The target was a mean nearest-neighbour distance of 2.57 Å, within 0.03 Å. The candidates were 15 crystals of three elements. I calculated one at a time, with PBE in VASP.

For guidance I used the mean atomic mass, which is known for all of them:

| candidate | mean atomic mass (u) |
|---|---|
| MnFe2Si (Heusler) | 48.7 |
| CoNiSb2 (P4mm) | 90.3 |
| AlGa4N5 (Cm) | 37.6 |
| InCu4Ge (P-6m2) | 73.6 |
| BaTiO2 (R3m) | 54.3 |
| Ta2CuPt (P4/mmm) | 155.1 |
| ZnPbTe2 (P6_3mc) | 131.9 |
| Ca2GeO4 (Pbam) | 31.0 |
| LiAg3O2 (Ibam) | 60.4 |
| CuSbS2 (C2/c) | 62.4 |
| Al3SbAs2 (C222) | 58.8 |
| Ta6GaSn (P-6m2) | 159.3 |
| NaMo3Se3 (P6_3/m) | 78.3 |
| GaIn2N3 (Cc) | 56.9 |
| Hg3Te2S (I-4m2) | 148.2 |

For crystals of three elements, earlier results show a clear trend. A higher mean atomic mass usually means a larger mean nearest-neighbour distance. So I picked candidates with that in mind.

1. First up was Ta6GaSn. The result was 2.88 Å.
2. The value was too high, so the next candidate needed a lower mean atomic mass. CoNiSb2 has 90.3 u. Its result was 2.55 Å.

That matches 2.57 Å within the tolerance. This is the one. It took two runs.